A search over biaxial strain in the (0001) plane for a target mean nearest-neighbour distance in Al2CdSnO6 (P-3m1)

This protocol describes a search for the biaxial strain in the (0001) plane at which the mean nearest-neighbour distance of Al2CdSnO6 (P-3m1) equals 1.9201 Å within 0.0010 Å. All runs use rev-vdW-DF2 in VASP. Keep in mind that calculations are possible at -2, -1, 0, +1 and +2 % and at no other settings.

We start at -2 % and obtain 1.9133 Å. Known from physics: stretching a crystal usually moves its atoms apart. With the current value too low, the search moves to 0 % and obtains 1.9260 Å. The last two runs, joined by a straight line, point to roughly -0.9 %. At -1 %, the nearest setting available, the result is 1.9195 Å. This lies within the tolerance around the target of 1.9201 Å, so the search ends after three runs.